The question is this. Which of 10 films that contain tantalum has a density of states near the Fermi level of 1.28 states/eV per atom, within 0.01 states/eV per atom? The density of states near the Fermi level is calculated for one candidate at a time, with PBEsol in VASP 6.6.1.

The mean nearest-neighbour distance of each candidate is known from earlier calculations. The values are listed below.

```
candidate        crystal structure                    film  mean nearest-neighbour distance (Å)
TaMoN2(10-10)                P-3m1                   7.5 Å                                2.124
TaNb2Ru9(0001)               P-3m1                   6.7 Å                                2.650
Ta3V2N5(11-20)                   –   7 Å, V at the surface                                2.084
MgTa2ZnN4(110)                   –  9 Å, Zn at the surface                                2.111
TaNbCN(11-20)                 P3m1                   7.4 Å                                2.125
TiTaSi2Ge2(110)               F222                   8.5 Å                                2.537
Hf2TaC3(10-10)               P-3m1                   8.3 Å                                2.143
Ta2NiPtB4(001)                   –  8 Å, Pt at the surface                                1.980
TaN(10-10)                   P-62m                  10.5 Å                                2.017
TaNi3(001)                    Pmmn                   9.0 Å                                2.465
```

The choice is guided by a trend. For films that contain tantalum, those with a larger mean nearest-neighbour distance mostly show a higher density of states near the Fermi level.

The first candidate is TaMoN2(10-10). Its density of states near the Fermi level comes out as 0.42 states/eV per atom.

The result lies below the target. We therefore turn to a crystal with a larger mean nearest-neighbour distance: TaNb2Ru9(0001), at 2.650 Å. Its value is 1.28 states/eV per atom.

This is the crystal we were looking for.